For GeSnO3 (C2/m) I looked for the biaxial strain in the (001) plane that gives a volume per atom of 13.828 Å³, accepting a deviation of up to 0.020 Å³. The calculations were done with r2SCAN+D3(BJ) in VASP. I can run the calculation at -1.5, -0.75, 0, +0.75 and +1.5 % and at no other setting.

The first run, at -0.75 %, gives 13.532 Å³. The value so far is too low. Since stretching a crystal usually gives it more volume, I moved to 0 %, which gave 13.597 Å³. That step went the right way but not far enough, so I moved on to +1.5 %. It gives 13.832 Å³. That meets the target within tolerance. I ended the search after three runs. An interpolation between the runs puts the exact value of 13.828 Å³ at about +1.474 %.